**Which of the tin-doped crystals that contain nitrogen has the wanted substitution energy**

Goal: a substitution energy of 5.791 eV, within 0.200 eV. Candidates: 11 tin-doped crystals that contain nitrogen. Method: MACE-MPA-0 in MACE, one candidate per run.

Earlier calculations give the change in volume per atom of each candidate. The table lists them.

```
candidate  crystal structure                      defect  change in volume (%)
Sc3InN4               I4/mmm  Sn-doped, cell of 32 atoms                  −0.4
TiN                rock salt  Sn-doped, cell of 32 atoms                   2.7
GaInN2                  P3m1  Sn-doped, cell of 36 atoms                   1.4
YScAl2N4                P2/m  Sn-doped, cell of 32 atoms                   0.7
Hf2TiCN2               P-3m1  Sn-doped, cell of 24 atoms                   0.5
BN               zinc blende  Sn-doped, cell of 54 atoms                   4.4
In2AsN                   R3m  Sn-doped, cell of 28 atoms                   0.4
ZrTiN2                  R-3m  Sn-doped, cell of 28 atoms                   2.3
Ga2AsN                   R3m  Sn-doped, cell of 28 atoms                   7.2
HfTi2CN2              I4/mmm  Sn-doped, cell of 30 atoms                   2.2
GaN              zinc blende  Sn-doped, cell of 32 atoms                   2.1
```

The rule for tin-doped crystals that contain nitrogen is simple. A larger change in volume per atom mostly comes with a higher substitution energy. So change in volume per atom guides the search. The calculation for Sn-doped Sc3InN4 comes first. It gives a substitution energy of 0.321 eV. That is too low. So a crystal with a larger change in volume per atom is next: Sn-doped TiN, with 2.7 %. It gives 6.270 eV. The last two results give a straight line. The target lies at a change in volume per atom of about 2.5 %. Of the candidates left, Sn-doped ZrTiN2 is closest (2.3 %). It gives 5.902 eV. This crystal matches the target. The search ends.